CuH (wurtzite): biaxial strain in the (10-10) plane for a specified volume per atom

Task: find the biaxial strain in the (10-10) plane at which the volume per atom of CuH (wurtzite) reaches 8.024 Å³, within 0.010 Å³. Calculations with PBE in SIESTA 5.4.2 answer this. Calculations can be set up at -2, -1, 0, +1 and +2 % and at no other settings.

A first calculation at -1 % yields 7.913 Å³.

The current value is too low, and stretching a crystal usually gives it more volume. The search therefore moves to 0 %. The result there is 7.990 Å³.

The trend is correct but the target is not reached. At +1 %: 8.050 Å³.

Look at 0 % and +1 %. No other setting lies between them. The target of 8.024 Å³ falls between their results. But both results miss the tolerance. So the search ends with +1 % as the closest, at 8.050 Å³. Drawing a straight line between the two results gives about +0.6 %.

The table below lists all runs described above, in the order in which they were made.

| strain (%) | volume per atom (Å³) |
|---|---|
| -1 | 7.913 |
| 0 | 7.990 |
| 1 | 8.050 |